For Ta3Mn3Sb2 (Pmm2), we look for the biaxial strain in the (010) plane at which the strain normal to the plane comes to 1.5 %, allowing 0.2 % either way. We use PBE in the unnamed plane-wave code for each calculation. One practical point before we go on: calculations can be done only at -2.4, -1.2, +1.2 and +2.4 %.

The first run, at +2.4 %, gives -1.4 %. The value so far is too low. Since a crystal that is stretched in a plane usually gets thinner across it, the next run uses -1.2 %, and it gives 0.8 %. The linear estimate from the last two runs is about -2.3 %. The closest setting we can use is -2.4 %, which gives 1.6 %. That is close enough to the target of 1.5 %, so the search stops here after three runs.